**Which share of Li replaced by Na sets the maximum zone-centre vibration frequency of Li3BrCl2 (Immm) to a given value**

Target: maximum zone-centre vibration frequency of Li3BrCl2 (Immm) equal to 212 cm⁻¹ within 9 cm⁻¹, varying share of Li replaced by Na. Method PBEsol, code VASP. The setting can only take the values 0, 16.7, 50, 83.3 and 100 %.

At 16.7 % the result is 380 cm⁻¹. The value is above target. To find the direction, a second run at 83.3 % gives 244 cm⁻¹. A straight line through the last two runs hits the target at about 99 %. The nearest available setting is 100 %, which gives 215 cm⁻¹. That is close enough to 212 cm⁻¹ to be within the tolerance, so no further runs are needed.

Each run mentioned above is listed below, in the order it was performed.

```
share replaced (%),max. vibration at Γ (cm⁻¹)
16.7,380
83.3,244
100,215
```